Target: in-plane stress of AuPdSn8 (C222) equal to −3.14 GPa within 0.20 GPa, varying biaxial strain in the (100) plane. Method PBE, code VASP. There are no runs outside -3, -1.5, +1.5 and +3 %, so intermediate settings cannot be checked.

Starting at +1.5 % gives 0.92 GPa. The last value is too high, and more stretching needs more tensile stress. The next setting is therefore −1.5 %, with a result of −1.32 GPa. The last two runs, joined by a straight line, reach the target at roughly −3.9 %. At −3 %, the nearest possible setting, the result is −3.03 GPa. That is within the tolerance of the target, so the search stops here after three runs.